## Longitudinal speed of sound among crystals that contain nitrogen

To find which of 14 crystals that contain nitrogen came to a longitudinal speed of sound of 6.1 km/s, within 0.2 km/s, candidates were calculated singly in VASP 6.6.1 with optB86b-vdW. Below, the already known mean atomic mass is listed for every candidate.

```
candidate    structure  mean atomic mass (u)
ScAlN2           P-4m2                  25.0
In4PN3           P-43m                  66.5
GaN        zinc blende                  41.9
Sc2AlN3          P-3m1                  26.5
ScAl3N4          P-43m                  22.7
YN           rock salt                  51.5
Sc2InN3          P-3m1                  41.1
InN          rock salt                  64.4
Al4PN3           P-43m                  22.6
YScN2           P4/mmm                  40.5
CrN             I4/mmm                  33.0
AlN          rock salt                  20.5
ScN          rock salt                  29.5
ScN        zinc blende                  29.5
```

Among crystals that contain nitrogen, a higher mean atomic mass had mostly gone with a lower longitudinal speed of sound in earlier results. The choice was guided by this.

ScAl3N4 was calculated first. Its longitudinal speed of sound was 9.4 km/s. The value lay above the target, so YN, with a higher mean atomic mass (51.5 u), followed. It gave 7.6 km/s. Since the value exceeded the target, the next candidate was InN, with a higher mean atomic mass of 64.4 u. Its result was 6.0 km/s. The crystal therefore met the requirement, and the search stopped here.